**Which pressure brings NiAuSi4 (P4/mmm) to the wanted lattice parameter a**

To find the pressure at which the lattice parameter a of NiAuSi4 (P4/mmm) comes to 3.928 Å (within 0.005 Å), I did a series of PET-OMat-S calculations with UPET. The setup allows runs at 0, 1.5, 3, 4.5 and 6 GPa, but not at any other setting.

The run at 4.5 GPa came first, with 3.902 Å. With the current value too low, and given that pressure usually shortens the lattice parameters, the sensible next step was 1.5 GPa. It produced 3.956 Å. Drawing a straight line through the last two results puts the target near 3.1 GPa, so I went to the closest setting, 3 GPa, and got 3.930 Å. This lands close enough to the target of 3.928 Å, and the search ended after three runs.